Pressure as a handle on the density of BaHCl (P4/nmm)

At which pressure does the density of BaHCl (P4/nmm) come to 6.1 g/cm³, within 0.2 g/cm³? Calculations with PBE in the unnamed code answer this. Runs can only be set up at the following settings: -2, -1, 0, 3, 7, 15, 30, 50 and 75 GPa.

The search begins at 0 GPa, which gives 4.1 g/cm³. So far the result is too low, and it is known that pressure raises the density. The search therefore continues with 30 GPa and obtains 6.1 g/cm³. With this, the result is within the tolerance and we stop after two runs.